We want the shear strain between [100] and [001] at which Sc3GaN4 (P4/mmm) has a band gap of 0.625 eV, to within 0.004 eV. The runs use r2SCAN in VASP. The available settings are 0, +1.2, +2.4 and +3.6 %. There are no runs at any other setting.

At 0 %, the result is 0.639 eV.

Too high at an extreme setting means the search can only move one way. The next run uses +1.2 % and returns 0.624 eV.

That is close enough to 0.625 eV, within the tolerance, so the search ends after two runs.

Interpolated between the runs, the setting for exactly 0.625 eV is about +1.12 %.